Target: a mean nearest-neighbour distance of 2.655 Å for WMo (CsCl type), within 0.006 Å. Variable: strain along [111] under uniaxial stress. Method: r2SCAN in VASP. Only the settings -4.5, -3, -1.5 and 0 % are accessible to the calculations.

A first calculation at 0 % gives 2.732 Å. The current value is too high. Since stretching a crystal usually moves its atoms apart, the next run moves to -3 %, which gives 2.651 Å. The target is met at -3 %, with 2.651 Å, after two runs.